We look among 13 crystals that contain hafnium for one whose bulk modulus is 237.1 GPa, to within 8.0 GPa. Each candidate is calculated separately with PET-OMat-S in UPET.

Here is the volume per atom of each candidate, known from earlier calculations:

| candidate | volume per atom (Å³) |
|---|---|
| HfVO4 (I4_1md) | 11.5 |
| CaHfAg2Sn4 (P4/mmm) | 23.2 |
| Hf3VN4 (Pm-3m) | 11.2 |
| HfTaVC2 (R3m) | 12.6 |
| Hf3VWC5 (R3m) | 11.3 |
| Hf2NiRuSi2 (R-3m) | 17.4 |
| HfV3Si4 (Pm) | 14.2 |
| Hf3Nb3B4 (Amm2) | 13.7 |
| Zr3HfNb2N6 (P3m1) | 11.7 |
| Hf2VC3 (I4/mmm) | 11.5 |
| HfGe2Sn (R3m) | 29.6 |
| Zr5HfC2N4 (Pm) | 12.4 |
| Hf3Nb3CN5 (P3m1) | 11.5 |

For crystals that contain hafnium, earlier results point one way: a larger volume per atom mostly comes with a lower bulk modulus. The choice of candidate follows this.

1. The first crystal calculated is Hf3Nb3CN5. Result: 262.2 GPa.
2. Too high. So next a crystal with a larger volume per atom: Hf3Nb3B4, whose volume per atom is 13.7 Å³. It gives 193.7 GPa.
3. Linear estimate from the last two results: a volume per atom of about 12.3 Å³. The closest remaining candidate is Zr5HfC2N4 (12.4 Å³). Result: 233.0 GPa.

That settles it. This crystal is the one looked for.